# Finding the pressure that gives La4SeS3O4 (Cm) the wanted lattice parameter b

To find the pressure for which the lattice parameter b of La4SeS3O4 (Cm) equals 12.9989 Å within 0.0200 Å, we run a series of PET-MAD-S 1.6 calculations in UPET 0.3.1. Runs are only possible at the following settings: 0, 2, 4 and 6 GPa.

At 0 GPa, the starting point, the result is 13.3064 Å. So far the value is too high. Since pressure usually shortens the lattice parameters, the next run moves to the side that this points to, with 4 GPa, and gives 13.0819 Å. A straight line through the last two runs reaches the target at about 5.5 GPa. The nearest available setting is 6 GPa, which gives 12.9854 Å. With the result inside the tolerance around the target of 12.9989 Å, the search is complete.